# Target volume per atom for GaBPN (P3m1): search over biaxial strain in the (0001) plane

Goal: a volume per atom of 12.154 Å³ for GaBPN (P3m1), within 0.060 Å³, by varying the biaxial strain in the (0001) plane. All runs use r2SCAN in VASP 6.6.1. Only the settings -3, -1.5, 0, +1.5 and +3 % are available for runs.

The search starts at 0 % with a result of 11.809 Å³.

With the value too low, the search moves toward +1.5 % because stretching a crystal usually gives it more volume. That run gives 12.129 Å³. That is close enough to 12.154 Å³, and no further runs are made.